**Finding the pressure that gives Al2GaN3 (C222) the wanted lattice parameter a**

At what pressure does the lattice parameter a of Al2GaN3 (C222) come to 4.367 Å, to within 0.002 Å? I looked for it with r2SCAN, run in VASP 6.6.1. At the moment the only settings I can compute are 0, 2.5, 5 and 7.5 GPa.

Starting at 0 GPa, I got 4.415 Å. Right now the value is too high. Since pressure usually shortens the lattice parameters, I moved to 5 GPa. The value there is 4.382 Å. The linear estimate from the last two runs is about 7.3 GPa. I used 7.5 GPa, the closest setting, and got 4.366 Å. This is close enough to 4.367 Å. The search ends after three runs.